The aim here is to find the pressure at which CoSi2 (fluorite) has a mean nearest-neighbour distance of 2.289 Å, to within 0.002 Å. The runs were done with LDA in SIESTA 5.4.2. Calculations are available only at the following settings: 0, 3, 6 and 12 GPa.

The search begins at 12 GPa, which gives 2.249 Å. The value so far is too low. Since pressure usually brings the atoms closer together, the next setting to try is 3 GPa, which gives 2.278 Å. A straight-line estimate through the last two runs lands at about -0.4 GPa. Since 0 GPa is the nearest available setting, that was run next, giving 2.289 Å. That is close enough to the target of 2.289 Å, and the search ends.